Searching among crystals that contain aluminium for a given elastic constant C11

Which of 13 crystals that contain aluminium has an elastic constant C11 of 77.9 GPa, to within 9.0 GPa? We calculate the elastic constant C11 with PBEsol in the unnamed code, one candidate at a time. The formation energy of each candidate is known from earlier calculations and is listed below.

| candidate | formation energy (eV/atom) |
|---|---|
| Al3GaCd4As4S4 (R3m) | -0.552 |
| Zn2AlAuTe4 (I-42m) | -0.316 |
| NbAlRh2 (P4/mmm) | -0.785 |
| Y3AlN4 (P3m1) | -1.432 |
| AlN (zinc blende) | -1.450 |
| MnAl3 (Cu3Au type) | -0.127 |
| AlIn3Sb3P (R3m) | -0.097 |
| TiAl6W (P4/mmm) | -0.285 |
| Zn2AlInO5 (P6_3/mmc) | -1.951 |
| Al3AgAs2Se2 (P-4m2) | -0.487 |
| AlCuC2O6 (R-3) | -1.613 |
| Al2CuPt (P4/mmm) | -0.612 |
| ZrTaAlC (P-6m2) | -0.658 |

For crystals that contain aluminium, earlier results suggest that formation energy and elastic constant C11 mostly move in opposite directions. A candidate with a higher formation energy is therefore likely to have a lower elastic constant C11, and we choose accordingly. Starting with Al3GaCd4As4S4, we obtain 108.6 GPa. The value lies above the target. Moving to a higher formation energy, we calculate Zn2AlAuTe4, whose formation energy is -0.316 eV/atom, and get 72.1 GPa. This value is within the tolerance, so this crystal is the one we wanted.